## Exercise: choosing from crystals that contain oxygen by electronic permittivity

We searched among 11 crystals that contain oxygen for one with an electronic permittivity of 4.5, within 0.1, calculating the electronic permittivity of one candidate at a time with PBEsol in VASP 6.6.1.

Before the search, we gathered the band gap of each candidate from earlier calculations:

<table>
<tr><th>candidate</th><th>band gap (eV)</th></tr>
<tr><td>ScNbO4 (I-4m2)</td><td>2.065</td></tr>
<tr><td>ZnBe3O4 (Pm)</td><td>3.630</td></tr>
<tr><td>NaAgH2O2 (P2_12_12)</td><td>1.399</td></tr>
<tr><td>K2IClO6 (Pm)</td><td>3.750</td></tr>
<tr><td>TiGeO4 (Pmma)</td><td>2.087</td></tr>
<tr><td>BaSr2O3 (Cmcm)</td><td>2.676</td></tr>
<tr><td>Mg4HfSnO8 (P2/m)</td><td>3.507</td></tr>
<tr><td>BaSrTi2O6 (Imm2)</td><td>1.964</td></tr>
<tr><td>TiSnPb2O6 (Amm2)</td><td>2.203</td></tr>
<tr><td>CaAl2SnO6 (R-3)</td><td>4.018</td></tr>
<tr><td>ScGaCu2O4 (C2/m)</td><td>1.345</td></tr>
</table>

The choice was guided by earlier results for crystals that contain oxygen: among them, a larger band gap mostly came with a lower electronic permittivity. The search started with ZnBe3O4. Its electronic permittivity was 3.5. The last value fell short of the target, so BaSr2O3, with its smaller band gap of 2.676 eV, was calculated next, giving 4.3. Drawing a straight line through the last two results, we estimated that the target lay at a band gap of about 2.438 eV. The closest remaining candidate was TiSnPb2O6 (2.203 eV), which gave 6.6. The search was closed after three runs. Based on what had been computed and on the rule that steered the choice of candidates, a band gap between 2.203 eV and 2.676 eV was expected for the wanted crystal. No untried candidate fell between those bounds. The result nearest to the goal was 4.3, obtained for BaSr2O3.